Among 11 crystals that contain hydrogen, the one with a density of 3.352 g/cm³, within 0.100 g/cm³, is sought. The density is calculated with SevenNet-0 in SevenNet 0.13.0 for one candidate at a time. The following table gives the known mean atomic mass of every candidate.

\begin{tabular}{lrr}
\hline
candidate & structure & mean atomic mass (u) \\
\hline
CsSrH3 & cubic perovskite & 44.71 \\
Sr3MgHF7 & Amm2 & 35.10 \\
CsCdH3 & cubic perovskite & 49.67 \\
NaMn2HO5 & Cm & 23.76 \\
Ca2AsH3O6 & P-62m & 21.17 \\
Ba8P4H2O & I4/mmm & 82.70 \\
FeHO2 & Pnma & 22.21 \\
CsBaH3 & cubic perovskite & 54.65 \\
NaZr2HO5 & Cm & 31.83 \\
NaHO & Cmcm & 13.33 \\
K2HN & R3m & 23.30 \\
\hline
\end{tabular}

Earlier results for crystals that contain hydrogen show that those with a higher mean atomic mass mostly have a higher density. This is used to guide the choice of candidates. As the first candidate, NaHO is calculated, and its density comes out as 1.966 g/cm³. The last result falls short of the target. A candidate with a higher mean atomic mass is therefore calculated: Sr3MgHF7 (35.10 u), which yields 3.855 g/cm³. Drawing a straight line through the last two points, the target should sit near a mean atomic mass of 29.30 u. NaZr2HO5 is nearest among those left, with 31.83 u, and comes out at 3.970 g/cm³. Contrary to expectation, NaZr2HO5 gives a value further from the target. This indicates that the mean atomic mass is not all that counts, and further candidates are considered. A lower mean atomic mass is sought in the next candidate because the last result lies above the target. This leads to Ca2AsH3O6, with 21.17 u, which gives 3.125 g/cm³. A linear estimate from the last two results places the target near a mean atomic mass of 24.03 u. The closest remaining candidate is NaMn2HO5, at 23.76 u, which yields 3.388 g/cm³. With this result inside the tolerance, the crystal is identified as the one sought, after five runs.